Here we search for the strain along [11-20] under uniaxial stress that brings the volume per atom of MgB2 (P6/mmm) to 9.54 Å³, to within 0.01 Å³. Each trial is a calculation with PET-OMat-S in UPET 0.3.1. Only -1.5, -1, -0.5 and 0 % are available as settings for the runs, and any answer must be chosen from among them.

Our first calculation, at 0 %, yields 9.62 Å³. Because the current value is too high, we need to push it the other way. Here a basic physical fact helps: stretching a crystal usually gives it more volume. Following it, we choose −1 % and obtain 9.53 Å³.

This is close enough to 9.54 Å³ to count as a match, so no further runs are needed. In total we made two runs. Between the runs, the value would pass through exactly 9.54 Å³ at about −0.889 %, according to interpolation.